Among 9 crystals that contain oxygen, one with a density of 5.18 g/cm³ within 0.10 g/cm³ is sought. Each candidate is calculated separately using rVV10+U in the unnamed plane-wave code.

Each candidate is listed below with its known mean atomic mass.

| candidate | structure | mean atomic mass (u) |
|---|---|---|
| KLaTi2O6 | Amm2 | 36.97 |
| LuYAl2O6 | I-42m | 41.38 |
| SnO | Pmn2_1 | 67.35 |
| KLaZr2O6 | Amm2 | 45.64 |
| KLaSn2O6 | P4/mmm | 51.14 |
| ZrHf3O8 | I-42m | 62.89 |
| BaSrZrTiO6 | Pmmm | 46.00 |
| Hf3TiO8 | I-42m | 59.28 |
| KLaHf2O6 | Amm2 | 63.10 |

The choice was guided by earlier results for crystals that contain oxygen, in which a higher mean atomic mass mostly comes with a higher density.

The search begins with KLaHf2O6, which gives 7.33 g/cm³.

Too high a value calls for a lower mean atomic mass. The next candidate, KLaZr2O6 with 45.64 u, gives 5.21 g/cm³.

Since the result agrees with 5.18 g/cm³, this crystal is the one that was looked for.